**Target volume per atom for KI (rock salt): search over pressure**

At which pressure does the volume per atom of KI (rock salt) reach 38.721 Å³, within 0.500 Å³? Calculations with PET-OMat-S in UPET 0.3.1 answer this. The available settings are 0, 1.5, 3 and 4.5 GPa. Runs at other settings are not possible.

The first run, at 0 GPa, gives 46.423 Å³. The value is too high, and pressure lowers the volume per atom. The next setting is therefore 3 GPa, with a result of 38.606 Å³. The run at 3 GPa gives 38.606 Å³, which meets the target of 38.721 Å³. The search took two runs. Interpolation between the runs puts an exact 38.721 Å³ at about 2.96 GPa.